At which shear strain between [100] and [010] does the band gap of AlGaIn3P5 (Imm2) come to 1.57 eV, within a tolerance of 0.01 eV? Calculations with r2SCAN, carried out in VASP, are used to answer this. Runs were possible at 0, +1.8, +3.6 and +5.4 % only, and the discussion below is confined to these settings.

A first run is made at +1.8 %, yielding 1.52 eV. This value is below the target, and a single run does not reveal in which direction the setting should change. A second calculation is therefore made at +3.6 %, giving 1.48 eV.

A straight line through the last two results reaches the target at about -0.4 %. The nearest available setting is 0 %, which gives 1.56 eV. The deviation from the target is within the tolerance. The search is accordingly complete after three runs.